At which biaxial strain in the (001) plane does the in-plane stress of ZnTe (zinc blende) come to 0.38 GPa, within 0.07 GPa? Calculations with Stillinger-Weber, performed in LAMMPS, are used to answer this. Only the following settings can be evaluated: -1, -0.5, +0.5 and +1 %.

A first calculation at -0.5 % yields -0.34 GPa. The value so far is too low. Since more stretching needs more tensile stress, the next run uses +1 %, which gives 0.70 GPa. Using a linear estimate from the last two runs, the target lies at about +0.54 %. The nearest available setting, +0.5 %, gives 0.35 GPa. This meets the tolerance, and the search is complete after three runs.